### Finding the pressure at which NiSi3P4 (I-42m) reaches a target minimum optical phonon frequency

Target: a minimum optical phonon frequency of 101.5 cm⁻¹ ± 0.7 cm⁻¹ for NiSi3P4 (I-42m). Runs with MACE-MPA-0 in MACE vary the pressure until the target is met. Runs are possible only at 0, 2, 4 and 6 GPa.

The first try uses 2 GPa and yields 106.2 cm⁻¹. This exceeds the target, but one result cannot say which way to move. A second run at 0 GPa gives 111.6 cm⁻¹.

A linear estimate places the target at about 3.7 GPa. Since 4 GPa is the nearest available setting, the next run uses it and gives 101.8 cm⁻¹. This meets the target of 101.5 cm⁻¹ within the tolerance, and the search stops.